This section describes a search over 11 crystals that contain zirconium. The target is a Fermi velocity of 7.3 ×10⁵ m/s, with a tolerance of 0.3 ×10⁵ m/s, and each Fermi velocity is computed with MS0 in VASP 6.6.1, one candidate at a time. We start from results that are already available. Earlier calculations give the following values of volume per atom for the candidates.

```
candidate          volume per atom (Å³)
ZrPbPI (R3m)                     30.345
YZrN2 (R-3m)                     13.135
ZrS (P4/nmm)                     18.051
SrZrPI (R3m)                     27.786
BaZrPI (R3m)                     29.584
LuZrN2 (R-3m)                    12.546
ZrS (zinc blende)                23.691
CaZrPI (R3m)                     25.872
LaZrN2 (R-3m)                    14.517
ZrS (NiAs type)                  17.683
ZrO (rock salt)                  12.007
```

In crystals that contain zirconium, as earlier results show, the Fermi velocity mostly decreases as the volume per atom becomes larger. This served as our guide in the search.

First we calculate ZrS (NiAs type) and obtain 4.2 ×10⁵ m/s.

The last result falls short, so we go to ZrO, where the volume per atom is smaller (12.007 Å³). The calculation gives 7.8 ×10⁵ m/s.

A straight-line estimate through the latest two results gives a volume per atom of about 12.795 Å³. Of the candidates not yet calculated, LuZrN2 lies nearest, at 12.546 Å³, and yields 8.5 ×10⁵ m/s.

Here the result for LuZrN2 went against the trend in volume per atom, moving away from the target. We take this into account and continue. To bring the value down, we take LaZrN2, which has a larger volume per atom (14.517 Å³). This gives 7.5 ×10⁵ m/s.

Since this crystal meets the target, we stop here.